The volume per atom of WSnO5 (I4mm) as a function of pressure

The aim is the pressure that brings the volume per atom of WSnO5 (I4mm) to 18.66 Å³ within 0.05 Å³. The calculations use PBE in GPAW. Calculations are available only at 0, 1.5, 3 and 6 GPa.

The first run, at 0 GPa, gives 18.94 Å³. It is known that pressure lowers the volume per atom. As the result was too high, the search moved to 3 GPa and obtained 18.42 Å³. From the last two runs, a linear estimate puts the target at about 1.6 GPa. The closest available setting is 1.5 GPa, which gives 18.68 Å³. This value falls within the tolerance, and no further runs are needed.